For BeSe (wurtzite), the thickness of a film with (11-20) faces is sought at which the minimum direct gap comes to 3.12 eV, within 0.01 eV. Each run is a calculation with PBE in GPAW. The set of settings at which calculations were possible is limited to 3.7, 7.3, 11 and 14.6 Å.

A first run is made at 14.6 Å, giving 3.10 eV. A value that is too low at an extreme setting leaves only one direction open. Accordingly, 11 Å was examined next, and it gave 3.13 eV. The result is therefore within the tolerance, and the search concludes.